Question: at which biaxial strain in the (010) plane does the density of WMo4As3P2 (Cm) reach 8.91 g/cm³, within 0.02 g/cm³? Calculations with PBE in VASP are used to find out. Runs can be done only at -2, -1, 0, +1 and +2 %.

Starting at 0 %, the calculation gives 9.06 g/cm³. Stretching a crystal usually lowers its density. With the value too high, that points to +2 % as the next setting. Result: 8.85 g/cm³. Drawing a straight line through the two latest results points to roughly +1.4 %. At +1 %, the nearest setting, the value is 8.95 g/cm³. Result: no setting found. The target, 8.91 g/cm³, lies between what +1 % and +2 % give. These two are neighbours and both fall outside the tolerance. Of the two, +1 % is closer, at 8.95 g/cm³. A linear estimate places the target near +1.4 %.

Below are the runs, in the order they were done.

| strain (%) | density (g/cm³) |
|---|---|
| 0 | 9.06 |
| 2 | 8.85 |
| 1 | 8.95 |